# Al2O3 (R-3c): finding the right strain along [1-100] under uniaxial stress for a target transverse strain

Here's the question. At what strain along [1-100] under uniaxial stress does the transverse strain of Al2O3 (R-3c) reach 0.215 %, within 0.040 %? We answer it with PBEsol calculations in Quantum ESPRESSO 7.5. The choices are -1.6, -0.8, +0.8 and +1.6 %. Those are the only settings we can run.

Let's begin at +1.6 %. We get −0.381 %.

So far the value is too low. We know that a crystal that is stretched in one direction usually shrinks across it. So the next setting is −0.8 %. It gives 0.189 %. This one is within the tolerance. So we are finished. It took two runs.